This section records a search among 10 point defects in crystals that contain tellurium for one with a change in volume per atom of -6.47 %, within 0.10 %. Each candidate was calculated in turn with HSE06 in VASP. Values of the distance to the site's neighbours from earlier calculations are available for all candidates. They are listed here.

\begin{tabular}{lrrr}
\hline
candidate & crystal structure & defect & mean distance to neighbours (Å) \\
\hline
MgCu2GeTe4 & I-42m & 25\% As & 2.436 \\
VAg3Te4 & P-43m & Na-doped, cell of 32 atoms & 2.960 \\
PbTe & rock salt & Ni-doped, cell of 32 atoms & 3.023 \\
CdCuAgSiTe4 & I-4 & Au-doped, cell of 40 atoms & 2.753 \\
GaCuTe2 & I-42d & Zn-doped, cell of 40 atoms & 2.666 \\
Cd4Te3S & Pmm2 & Cl-doped, cell of 32 atoms & 2.887 \\
CuAgHgGeTe4 & I-4 & Cd-doped, cell of 40 atoms & 2.866 \\
Cu2HgSiTe4 & I-42m & Cd-doped, cell of 40 atoms & 2.845 \\
Ga2CuAgTe2Se2 & C2 & I-doped, cell of 40 atoms & 2.848 \\
CdTe & wurtzite & Sn-doped, cell of 36 atoms & 3.062 \\
\hline
\end{tabular}

I relied on a trend seen in earlier results for point defects in crystals that contain tellurium: where the distance to the site's neighbours is larger, the change in volume per atom is mostly larger as well.

For the first candidate, Na-doped VAg3Te4, the change in volume per atom is 3.62 %.

That is too high, so I turned next to a crystal with a smaller distance to the site's neighbours: Zn-doped GaCuTe2, whose distance to the site's neighbours is 2.666 Å. It gives 1.55 %.

The result lies above the target, so the next candidate was MgCu2GeTe4 with 25% As, with a smaller distance to the site's neighbours of 2.436 Å. Its result is -6.43 %.

This is the crystal sought, with a value that matches -6.47 % within the tolerance.